I looked for the pressure that brings the density of NaCl (rock salt) to 2.327 g/cm³, within 0.010 g/cm³, using PBE in CP2K 2026.2 and trying one setting after another. The settings open to us are 0, 1, 2, 3 and 4 GPa, and no other values can be run.

The first run, at 0 GPa, gave 2.095 g/cm³. Since the value was too low and pressure raises the density, the sensible next step was 2 GPa. It gave 2.242 g/cm³. The last two runs, joined by a straight line, point to about 3.2 GPa. I ran the nearest setting available, 3 GPa, which came out at 2.304 g/cm³. Going on in the same direction, to 4 GPa, seemed the natural next step, since the last one had not gone far enough. The result there was 2.363 g/cm³. The search ended without a match. The target of 2.327 g/cm³ lies between the results for the neighbouring settings 3 GPa and 4 GPa, but neither comes within the tolerance. 3 GPa is the closer one, giving 2.304 g/cm³. Interpolating linearly between the two, the target would be reached at about 3.4 GPa.